Calculations with PBEsol in VASP 6.6.1 are used to locate the biaxial strain in the (001) plane at which HfWO5 (Pm) has a mean nearest-neighbour distance of 1.887 Å, within 0.001 Å. Calculations are available only at -2, -1, 0, +1 and +2 %.

A first calculation at 0 % yields 1.895 Å.
So far the value is too high. It is known that stretching a crystal usually moves its atoms apart. The next run accordingly used -1 % and obtained 1.892 Å.
A linear estimate from the last two runs places the target near -2.7 %. The closest setting that can be used is -2 %, and it yields 1.887 Å.
With this result inside the tolerance, the search is complete.